Screening of crystals of space group P-6m2 for a chosen density

Which of 9 crystals of space group P-6m2 has a density of 6.295 g/cm³, within 0.100 g/cm³? To answer this, the density was calculated for one candidate at a time with PBE+D3(BJ) in VASP 6.6.1. Below, the candidates are listed together with their mean atomic mass, which is known beforehand.

\begin{tabular}{lr}
\hline
candidate & mean atomic mass (u) \\
\hline
ScB7N8 & 14.54 \\
Al4B4As3PN4 & 28.93 \\
VMoS4 & 45.86 \\
TaWTe2S2 & 114.02 \\
NbSbAs2I2 & 103.05 \\
NbMoSe2S2 & 68.49 \\
TiNbS4 & 44.84 \\
TaAlO4 & 45.32 \\
MoPBr & 68.94 \\
\hline
\end{tabular}

Earlier results for crystals of space group P-6m2 show that those with a higher mean atomic mass mostly have a higher density. This trend guided the choice of candidates.

First in line is TaWTe2S2, yielding 8.953 g/cm³.

Too high. A crystal with a lower mean atomic mass is chosen, NbMoSe2S2 (68.49 u), and gives 5.940 g/cm³.

A straight line through the last two results puts the target at a mean atomic mass of about 73.85 u. Of the remaining candidates, MoPBr comes nearest (68.94 u) and gives 6.430 g/cm³.

No crystal meeting the criterion was found. Taken together, the computed results and the search rule place the required mean atomic mass between 68.49 u and 68.94 u, and none of the candidates not yet computed lies in this window. The nearest value obtained was 6.430 g/cm³, for MoPBr.